Which of 14 crystals of space group P4/mmm has a bulk modulus of 234.8 GPa, within 10.0 GPa? Candidates are run in turn with PBEsol in VASP 6.6.1.

The volume per atom of each candidate is known from earlier calculations and is listed below.

| candidate | volume per atom (Å³) |
|---|---|
| Al2NiRh | 12.476 |
| In2AsP | 21.510 |
| Cd3BN3 | 13.299 |
| Zr2CO | 12.214 |
| Rb2BrCl | 37.720 |
| SrPb | 32.615 |
| FeNiPt2 | 13.180 |
| Hg2Pt | 21.919 |
| CrMoN2 | 9.281 |
| Sr2NbSnO6 | 13.383 |
| TiNbRu6 | 14.023 |
| Mg3ZnO4 | 9.446 |
| La2AsP | 27.599 |
| KAgBr2 | 27.966 |

Among crystals of space group P4/mmm, a larger volume per atom has mostly gone with a lower bulk modulus in earlier results, and the search uses this to choose the next candidate.

Run 1: CrMoN2, 310.6 GPa.

This is too high, so a crystal with a larger volume per atom is next: Sr2NbSnO6, with 13.383 Å³. It gives 124.5 GPa.

A straight line through the two latest points meets the target near a volume per atom of 10.952 Å³, so Zr2CO (12.214 Å³) is chosen. Result: 236.8 GPa.

That matches the target of 234.8 GPa, so this crystal is the one sought. The search is complete after three runs.